Among 10 crystals that contain carbon, we look for one with a formation energy of 0.3786 eV/atom, to within 0.0800 eV/atom. Each candidate is calculated in turn with PBE, using CP2K.

From earlier calculations we already know the volume per atom of every candidate. They are collected here.

```
candidate,volume per atom (Å³)
Nb2C (Pbcn),14.06
Ga4C (Pm-3m),16.90
Hf3NbC4 (R-3m),12.03
Zr4Al2CN (P-3m1),16.93
Ti5C2N3 (R-3m),9.84
Si5Ge3SnC3 (Cm),16.55
GaMo4P2C (P-3m1),14.26
Zr5C2N3 (I4/mmm),12.47
HfAlC2 (P4/mmm),11.35
Cd3Si3B2C2 (P-6m2),14.87
```

Earlier results for crystals that contain carbon show that those with a larger volume per atom mostly have a higher formation energy, and this guides the choice. For Hf3NbC4, the first candidate, the formation energy is -0.9778 eV/atom. We are below the target, so we move to a larger volume per atom and take Si5Ge3SnC3 (16.55 Å³). The result is 0.3491 eV/atom. So this is the crystal in question, and no further candidates need to be checked.